This search looks among 9 crystals of space group Cc for one with a band gap of 3.32 eV, within 0.07 eV. Candidates are calculated one by one with HSE06@PBE in GPAW 26.7.0. All structures come from an earlier relaxation with PBEsol.

The following table lists the candidates with their mean atomic mass, known beforehand.

| candidate | mean atomic mass (u) |
|---|---|
| Ge2N2O | 38 |
| SiGe5P8 | 46 |
| Al2GaAs3 | 58 |
| Al2GaSb3 | 81 |
| Al2GaP3 | 36 |
| AlAuAsBr | 95 |
| MgZn2O3 | 34 |
| Zn3AlGaN4 | 39 |
| In2S3 | 65 |

For crystals of space group Cc, earlier results link the mean atomic mass and the band gap. A higher mean atomic mass mostly means a smaller band gap. The choice of candidates follows this rule. The first candidate is In2S3. Its band gap comes out at 2.52 eV. The value falls short of the target. SiGe5P8, whose mean atomic mass is lower at 46 u, is calculated next. It gives 0.38 eV. This goes against the rule of thumb. SiGe5P8 moved the result away from the target, so other factors besides the mean atomic mass matter. The search continues. Since the value is too low, we move to a lower mean atomic mass. The candidate is MgZn2O3 (34 u), which gives 3.30 eV. This crystal is the one we looked for. The search ends here.